The search concerned PtO2 (CdI2 type): at which number of layers would its minimum direct gap be 1.965 eV, within 0.010 eV? It was carried out with LDA in Quantum ESPRESSO 7.5. The calculations started from structures that had already been relaxed with r2SCAN+D3(BJ). Calculations could be performed at 1, 2, 3 and 4 layers, and at these settings alone.

At 4 layers, the first calculation yielded 1.897 eV. A value that was too low came from the first run, which had used the outermost setting. This left settings on a single side, and the run with 3 layers that came next gave 1.921 eV. The previous step had fallen short of the target while going in the right direction, so 1 layer was taken next. It gave 2.097 eV. The target lay between the results at 1 layer and 3 layers, so the next run was made at 2 layers, between the two. It gave 1.970 eV. This was within the tolerance: 2 layers gave 1.970 eV, and the target of 1.965 eV was reached after four runs.